The goal is a density of 2.04 g/cm³, to within 0.20 g/cm³, among 9 crystals that contain sodium. Candidates are calculated one after another with PET-OMAD-S+D3(BJ) in UPET. The candidates and their known mean atomic mass:

```
candidate   structure  mean atomic mass (u)
NaHS           P4/nmm                    19
NaBiTeSe         P3m1                   110
NaAlO2           R-3m                    20
NaSrHfBiO6      F-43m                    59
NaLiTaNbO6         R3                    40
NaSbF6          Fm-3m                    32
Cs2NaYBr6       Fm-3m                    86
Na4VInO6           Cm                    29
NaLiTaVO6          R3                    36
```

Earlier results for crystals that contain sodium show that those with a higher mean atomic mass mostly have a higher density. This guides the choice of candidates.

1. First run: NaLiTaNbO6, giving 6.01 g/cm³.
2. The result is above the target. We move to a lower mean atomic mass and take NaHS (19 u), which gives 1.83 g/cm³.
3. The linear estimate is a mean atomic mass of about 20 u. Of the remaining candidates, NaAlO2 comes closest with 20 u, and it gives 3.68 g/cm³.

The search stops here. To reach the target of 2.04 g/cm³, the crystal should have a mean atomic mass between 19 u and 20 u. No untried candidate lies in this window. The nearest value came from NaHS: 1.83 g/cm³.